Target: a band gap of 4.452 eV, within 0.200 eV. Candidates: 10 crystals that contain oxygen. Each is calculated in turn with revPBE, using Quantum ESPRESSO.

Known beforehand is the mean atomic mass of every candidate:

```
candidate         structure  mean atomic mass (u)
Mg3ZnO4               Pm-3m                  25.3
PbZrO3     cubic perovskite                  69.3
AlInO3                  R32                  38.0
Ba2TiPbO6              Amm2                  62.6
Ba2HfTiO6             Fm-3m                  59.7
SiO2                 P6_222                  20.0
SiO2                 rutile                  20.0
MgO               rock salt                  20.2
TaAlGe2O6            P4/mmm                  44.9
Ba2ZnTeO6             Fm-3m                  56.4
```

The choice uses a trend from earlier results for crystals that contain oxygen: where the mean atomic mass is higher, the band gap is mostly smaller.

For Ba2TiPbO6, the first candidate, the band gap is 0.519 eV. The result is below the target. A lower mean atomic mass is needed, so MgO (20.2 u) comes next and gives 4.404 eV. That is the crystal we were looking for, found after two runs.